Finding the share of Ga replaced by In at which Ga6As5P (Cm) reaches the wanted density

To see where the density of Ga6As5P (Cm) comes to 5.231 g/cm³ within 0.020 g/cm³, I varied the share of Ga replaced by In and calculated each case with PBEsol in SIESTA. I can't choose the setting freely. The runs can be done at 0, 16.7, 50, 83.3 and 100 % and at no other values.

The first calculation was at 0 %. It came out at 5.021 g/cm³. The value from my first run was too low, and that run had used the last setting available in that direction. That left one side only, so I tried 50 % and got 5.233 g/cm³. This meets the target of 5.231 g/cm³ within the tolerance, and I ended the search after two runs.